The question was which of 17 crystals that contain magnesium had an effective hole mass of 0.25 mₑ, within 0.05 mₑ. It was answered by TASK calculations in GPAW 26.7.0, one candidate after another. The structures used here had first been relaxed with PBEsol.

For each candidate, the band gap from earlier calculations is given here.

```
candidate,band gap (eV)
MgHfAs2 (I-42d),2.01
KLiMgTe2 (I-4m2),3.90
MgZnCd2Te4 (Cm),2.44
MgZn2Te3 (P3m1),2.78
MgZnSn2O6 (R3),3.62
Mg2Cd2TeSe3 (P3m1),2.53
MgCd2SeS2 (Imm2),3.24
MgCdSeS (P3m1),3.35
MgZnSe2 (R3m),3.30
NaMgAs (P4/nmm),3.04
MgZn2S3 (P3m1),4.09
Mg5Cd2Hg3TeSeS8 (Pm),1.54
MgHg2Te2S (Imm2),0.86
Mg2HgTe2Se (I-4m2),2.01
Mg3ZnTe4 (Cm),3.10
MgZn2Se3 (P3m1),3.18
MgS (rock salt),5.13
```

In earlier results for crystals that contain magnesium, those with a larger band gap mostly also had a larger effective hole mass, and this trend guided the search.

The search began with Mg3ZnTe4, whose effective hole mass came out as 0.51 mₑ. The value exceeded the target, so the search moved to a smaller band gap, taking Mg2Cd2TeSe3 (2.53 eV). It gave 0.58 mₑ. For Mg2Cd2TeSe3, the value moved the wrong way despite the rule of thumb, which showed that the band gap was not the only factor. The search was continued. Being too high, this pointed to a crystal with a smaller band gap. The choice was MgHfAs2, with 2.01 eV, and it gave 1.54 mₑ. MgHfAs2 did not follow the rule of thumb, and its result lay further from the target. The band gap was thus not all that counted, and the search went on. Since the value was too high, MgHg2Te2S was calculated next, as its band gap of 0.86 eV was smaller. The result was 0.24 mₑ. This was the crystal that had been looked for, and the search ended after four runs.